Target: a Fermi velocity of 11.38 ×10⁵ m/s for HfN (rock salt), with a tolerance of 0.01 ×10⁵ m/s. We vary the biaxial strain in the (001) plane and calculate each case with r2SCAN in VASP. The crystal structures were relaxed beforehand with PBEsol, a different method from the one used here. Only -1.5, -1, -0.5 and 0 % are possible settings for a run here.

We start at 0 % and get 11.24 ×10⁵ m/s.

The first run used a setting at the end of the range. Its result was too low. Only settings on one side remain. The next run uses −0.5 %. It gives 11.30 ×10⁵ m/s.

The linear estimate from the last two runs is about −1.17 %. The nearest setting we can use is −1 %: 11.34 ×10⁵ m/s.

Drawing a line through the last two points puts the target near −1.50 %. We take −1.5 %, the closest option, and get 11.38 ×10⁵ m/s.

That lands within the tolerance around the target 11.38 ×10⁵ m/s, and we stop.